Problem: at which biaxial strain in the (001) plane does the minimum direct gap of Ti2SnPb3O9 (P4mm) reach 2.54 eV, within 0.02 eV? We answer this with PBEsol calculations in ABINIT. Calculations are available only at the following settings: -1.5, -1, -0.5 and 0 %.

To start, we try 0 %, which gives 2.11 eV.

Our first choice was an extreme setting, and it produced a value that is too low. Only one side of the range is left to search. Running -1 % gives 2.37 eV.

From a linear estimate based on the last two results, the target lies near -1.65 %. At -1.5 %, the closest setting, the result is 2.54 eV.

Since this result is within the tolerance of the target, no further run is needed.